## Finding a crystal with a given net spin moment per atom among crystals of space group C2/m

Which of 12 crystals of space group C2/m has a net spin moment per atom of 0.94 μB, to within 0.03 μB? Calculations with r2SCAN in VASP, one candidate at a time, answer this. The geometries used here come from an earlier relaxation with PBEsol. The table below lists the density of states near the Fermi level for each candidate, taken from earlier calculations.

```
candidate   DOS within 0.2 eV of the Fermi level (states/eV per atom)
CoCu                                                             0.59
TaMnSi2Pb2                                                       0.48
V3S4                                                             0.28
Co2Ru                                                            1.04
FeNi4Pd2                                                         1.02
CoNi2Cu                                                          0.85
Fe2Ni5                                                           0.89
V3Te4                                                            0.50
MnCoNi2                                                          0.86
CoPd                                                             0.85
FeRuBi2O6                                                        0.34
Co3Ni2                                                           0.76
```

In earlier work on crystals of space group C2/m, the net spin moment per atom has generally been larger where the density of states near the Fermi level is higher, so we pick candidates with that in mind.

We start with FeRuBi2O6, which gives 0.57 μB.

The result is too low. Choosing a higher density of states near the Fermi level, we take CoCu, whose density of states near the Fermi level is 0.59 states/eV per atom, and get 0.87 μB.

Since the value is too low, a crystal with a higher density of states near the Fermi level comes next. That is CoNi2Cu, at 0.85 states/eV per atom, and it yields 0.75 μB.

The result for CoNi2Cu has moved away from the target, against the rule of thumb, so the density of states near the Fermi level is clearly not all that counts. The search continues. Since the value is too low, a crystal with a higher density of states near the Fermi level comes next. That is FeNi4Pd2, at 1.02 states/eV per atom, and it yields 0.93 μB.

This is within tolerance. The answer is FeNi4Pd2, with a value of 0.93 μB, found after four runs.